This workflow searches for the biaxial strain in the (001) plane that brings the band gap of Si3GeSn2N8 (Pm) to 2.04 eV (tolerance 0.01 eV). Each run is a PBE calculation in GPAW with local orbitals. The geometries used here were obtained from an earlier relaxation with PBEsol. The permitted settings are fixed at -0.5, 0, +0.5 and +1 %, and no other values can be requested.

We start at 0 %, which gives 2.02 eV. The value is below the target. With only one point, the direction is not yet known, so the next run is at −0.5 %, giving 2.04 eV. That is within the tolerance of the target value, and no further runs are needed.